Using SOGGA11 in VASP 6.6.1, we calculate the density of 8 crystals that contain cobalt one by one until a value of 8.26 g/cm³, within 0.20 g/cm³, is found. The mean atomic mass of each candidate is already known and is listed below.

```
candidate          mean atomic mass (u)
Co2SiGe3 (Pn-3m)                     61
Co3Pt2 (P-3m1)                      113
Co2Si3Ge (Pn-3m)                     46
CoGe2 (fluorite)                     68
CoPtO2 (R-3m)                        72
CoSi2 (fluorite)                     38
CoPt2W2Si4 (P3m1)                   103
CoPd2W2Si4 (P3m1)                    84
```

For crystals that contain cobalt, earlier results indicate that the density is mostly higher when the mean atomic mass is higher. The search makes use of this.

A first calculation for CoPtO2 yields 11.69 g/cm³. The result lies above the target. Moving to a lower mean atomic mass, we calculate Co2Si3Ge (mean atomic mass 46 u) and find 5.55 g/cm³. A linear estimate from the last two results places the target near a mean atomic mass of 57 u. The closest remaining candidate is Co2SiGe3 (61 u), which yields 6.75 g/cm³. With the result below the target, we continue with CoGe2, whose mean atomic mass is higher at 68 u. It gives 7.31 g/cm³. The search ends here without a match for the target of 8.26 g/cm³. The results obtained so far, read alongside the guiding rule, indicate that the wanted crystal should have a mean atomic mass between 68 u and 72 u. No candidate that remains untried has a mean atomic mass in this interval. Of the crystals computed, CoGe2 came closest, with a value of 7.31 g/cm³.